Adjustment of biaxial strain in the (0001) plane to obtain a given static permittivity in Si5GeN8 (R-3m)

This section determines the biaxial strain in the (0001) plane at which the static permittivity of Si5GeN8 (R-3m) reaches 12.9, within 0.1. The question is answered by calculations with PBEsol in VASP. Only the settings -3, -2, -1 and 0 % are accessible to calculation.

The starting point is 0 %, which gives 13.3.

The search began at the edge of the range of settings, where the computed value proved too high. All remaining candidates lie on a single side, and among them -2 % is examined next, with a result of 12.6.

A straight line through the last two runs reaches the target at about -1.1 %. The nearest available setting is -1 %, which gives 12.9.

This agrees with the target within the tolerance, so no further calculation is required.

The runs described above are listed in the following table in the order in which they were carried out.

\begin{tabular}{lr}
\hline
strain (\%) & static relative permittivity \\
\hline
0 & 13.3 \\
-2 & 12.6 \\
-1 & 12.9 \\
\hline
\end{tabular}